For CdBiS2Cl (Pnma) we set out to find the biaxial strain in the (100) plane at which its band gap reaches 2.090 eV, within 0.008 eV, by calculation with PBE in Quantum ESPRESSO 7.5. The structures used here were relaxed beforehand with PBEsol. The set of settings we were able to run comprises -3, -2, -1 and 0 % and nothing else.

At 0 %, the first calculation returned 1.990 eV. Since the first result was too low and had come from a setting at the edge of the range, every remaining candidate lay on a single side of it. The search moved to -2 %, and this run gave 2.095 eV. This lies within the tolerance, so the search ended here after two runs. The runs suggest, by interpolation, that the precise value of 2.090 eV would be obtained at around -1.90 %.